The question is at which biaxial strain in the (001) plane the density of Na2GeO3 (Cmc2_1) reaches 3.396 g/cm³, within 0.010 g/cm³. This is answered by calculations with PBEsol in Quantum ESPRESSO. The available settings are limited to -3, -1.5, 0, +1.5 and +3 %.

The first run, at +3 %, gives 3.180 g/cm³. The value so far is too low. Since stretching a crystal usually lowers its density, the next run uses +1.5 %, which gives 3.239 g/cm³.

A linear estimate from the last two runs puts the target at about -2.5 %. The closest setting available, -3 %, was used and gives 3.393 g/cm³. The result is close enough to the target of 3.396 g/cm³, and three runs were needed in total.

The runs are summarized in the following table, in chronological order.

| strain (%) | density (g/cm³) |
|---|---|
| 3 | 3.180 |
| 1.5 | 3.239 |
| -3 | 3.393 |